# Selection of crystals of space group C2/m by minimum direct gap

Which of 10 crystals of space group C2/m has a minimum direct gap of 3.99 eV, within 0.10 eV? The minimum direct gap is calculated for one candidate at a time with PBE+D3 in CP2K 2026.2. Structures were relaxed beforehand with PBE. Each candidate is listed below with its mean atomic mass, which is already known.

| candidate | mean atomic mass (u) |
|---|---|
| Mg5CdO6 | 27.5 |
| LaLuO3 | 72.4 |
| In2Ge2O7 | 44.3 |
| Ga2AsP | 61.3 |
| NaLi3C2O6 | 13.7 |
| Ca2SnTeO6 | 42.2 |
| AgPS3 | 47.0 |
| KAu3S2 | 115.7 |
| Cd3HgO4 | 75.2 |
| CdSnO3 | 55.8 |

Earlier results for crystals of space group C2/m show that a higher mean atomic mass mostly goes with a smaller minimum direct gap. This guides the choice of candidates. The search starts with AgPS3. The result is 1.69 eV. This is too low. A crystal with a lower mean atomic mass is next: NaLi3C2O6, with 13.7 u. It gives 4.04 eV. The search ends with this crystal, after two runs. Its result is within the tolerance.